For KI (rock salt), I look for the share of I replaced by H that brings the lattice parameter a to 6.894 Å, with a tolerance of 0.060 Å. Each run is a PBEsol calculation in VASP. I can only run the calculation at the following settings: 0, 25, 50, 75 and 100 %.

A run at 75 % comes first, and it yields 6.336 Å. Since the result lies below the target and one run says nothing about the direction, I add a run at 50 %, which gives 6.662 Å. A straight line through the last two runs reaches the target at about 32 %. The nearest setting available is 25 %, which gives 6.867 Å. That is close enough to the target of 6.894 Å, and I stop after three runs.